**A target minimum direct gap among crystals of space group R3m**

Among 14 crystals of space group R3m, we look for one with a minimum direct gap of 2.374 eV ± 0.100 eV. Candidates are calculated one by one with HSE06@PBE in GPAW. The crystal structures were relaxed beforehand with r2SCAN.

For all candidates, the mean atomic mass is already available:

```json
[
  {"candidate": "TlGeI3", "mean atomic mass (u)": 131.5},
  {"candidate": "NaCSN", "mean atomic mass (u)": 20.3},
  {"candidate": "KAsCO", "mean atomic mass (u)": 35.5},
  {"candidate": "HgPbS2", "mean atomic mass (u)": 118.0},
  {"candidate": "Mg2TeSe", "mean atomic mass (u)": 63.8},
  {"candidate": "RbGeI3", "mean atomic mass (u)": 107.8},
  {"candidate": "GaBSbAs", "mean atomic mass (u)": 69.3},
  {"candidate": "GePbTeS", "mean atomic mass (u)": 109.9},
  {"candidate": "HfSiSn2O8", "mean atomic mass (u)": 47.7},
  {"candidate": "GaAlAs2", "mean atomic mass (u)": 61.6},
  {"candidate": "GaBAsP", "mean atomic mass (u)": 46.6},
  {"candidate": "Rb4ZnAsP", "mean atomic mass (u)": 73.3},
  {"candidate": "KIO3", "mean atomic mass (u)": 42.8},
  {"candidate": "MgZnO2", "mean atomic mass (u)": 30.4}
]
```

Guide: among crystals of space group R3m, earlier results link a higher mean atomic mass with a smaller minimum direct gap in most cases.

The search starts with RbGeI3, which gives 1.246 eV.

Too low, so next a crystal with a lower mean atomic mass: Rb4ZnAsP, at 73.3 u. It gives 1.424 eV.

The value falls short of the target, so the choice moves to a lower mean atomic mass. HfSiSn2O8 (47.7 u) gives 4.718 eV.

Linear estimate from the last two results: mean atomic mass about 65.9 u. The nearest remaining candidate, Mg2TeSe at 63.8 u, gives 2.516 eV.

The value exceeds the target, so the choice moves to a higher mean atomic mass. GaBSbAs (69.3 u) gives 1.485 eV.

After five runs, the search ends without a match. The results so far and the rule that guided the search put the wanted mean atomic mass between 63.8 u and 69.3 u, but no untried candidate falls in that range. The closest result was that of Mg2TeSe, at 2.516 eV.